Finding the right pressure for a chosen mean nearest-neighbour distance in CaS (rock salt)

At which pressure does the mean nearest-neighbour distance of CaS (rock salt) reach 2.778 Å, within 0.002 Å? Calculations with PBEsol in VASP can answer this. Runs were possible at a fixed set of settings only. These were 0, 1, 2 and 3 GPa.

We start at 1 GPa. The result is 2.805 Å.

The search tries 2 GPa next and gets 2.791 Å. The reason for this choice is simple. The value was too high, and pressure usually brings the atoms closer together.

Fitting a straight line to the last two runs gives about 2.9 GPa. So the next run is at 3 GPa. It gives 2.778 Å.

That is within the tolerance, and the search ends.

Below is a list of every run, from first to last.

\begin{tabular}{lr}
\hline
pressure (GPa) & mean nearest-neighbour distance (Å) \\
\hline
1 & 2.805 \\
2 & 2.791 \\
3 & 2.778 \\
\hline
\end{tabular}